# Finding the biaxial strain in the (001) plane that gives Mo4Te7S (Cm) a target in-plane stress

This search asks at which biaxial strain in the (001) plane the in-plane stress of Mo4Te7S (Cm) reaches 0.851 GPa, within 0.200 GPa. rev-vdW-DF2 calculations in VASP 6.6.1 answer it. The data set contains runs at -2, -1, +1 and +2 % only.

A first run at -2 % returns -2.189 GPa. Because the value is too low and more stretching needs more tensile stress, the search chooses +1 % next. That run returns 0.868 GPa. That meets the target: at +1 %, the result is 0.868 GPa.